Finding the strain along [110] under uniaxial stress that gives Ti3NbC4 (P-43m) a chosen transverse strain

The task is to find the strain along [110] under uniaxial stress that brings the transverse strain of Ti3NbC4 (P-43m) to −0.4 %, within 0.1 %. Each run is a SevenNet-l3i5 calculation in SevenNet. Only the settings -2, -1, +1 and +2 % are open to us.

The starting point is −1 %. There the value is 0.4 %. At this point the value is too high. A known fact helps here: a crystal that is stretched in one direction usually shrinks across it. It points the search toward +2 %. The value for +2 % is −0.8 %. Fitting a straight line to the last two runs gives about +1.0 %. So the next run is at +1 %. It gives −0.4 %. The target was −0.4 %. This result lies within the tolerance, so we stop after three runs.